From a pool of 8 crystals that contain tellurium, one candidate at a time is calculated with PET-OMAD-S in UPET, with the goal of finding a density of 5.744 g/cm³ to within 0.030 g/cm³. The candidates and their known values of the mean atomic mass are given in the following table.

| candidate | structure | mean atomic mass (u) |
|---|---|---|
| Zn3Cd2Te3Se2 | R3m | 96 |
| MgZn2Te3 | I-4m2 | 90 |
| In2HgTe4 | I-4 | 134 |
| Zn4TeO3 | P-43m | 55 |
| AuHgTeI | Pmma | 163 |
| Mg2ZnCdHg2Te6 | Pmm2 | 116 |
| Ge4TeSe2S | C2/m | 76 |
| ZnGa2Te4 | I-4 | 102 |

For crystals that contain tellurium, earlier data suggest that the density is mostly higher where the mean atomic mass is higher, which is used to direct the search.

MgZn2Te3 is calculated first and gives 5.013 g/cm³. As this falls short of the target, a crystal with a higher mean atomic mass is chosen next: Mg2ZnCdHg2Te6, with 116 u, which gives 5.846 g/cm³. From a linear estimate through the last two points, the target should lie at a mean atomic mass of approximately 113 u. We therefore calculate ZnGa2Te4 (102 u), the nearest remaining candidate, obtaining 5.745 g/cm³. Agreement with 5.744 g/cm³ is achieved within the tolerance, identifying this crystal as the one sought.